# Adjusting strain along [111] under uniaxial stress to reach a target density for Al2CoRu (Heusler)

This search looks for the strain along [111] under uniaxial stress at which the density of Al2CoRu (Heusler) equals 7.055 g/cm³ within 0.005 g/cm³. Each run is a PET-OMat-S calculation in UPET. Runs are possible at -2.4, -1.6, -0.8 and 0 %, and at no settings outside this list.

My first run is at 0 % and gives 7.024 g/cm³. At this point the result was too low. It is known that stretching a crystal usually lowers its density, so the next run used -0.8 % and gave 7.054 g/cm³. The search is complete after two runs, as the result falls within the tolerance.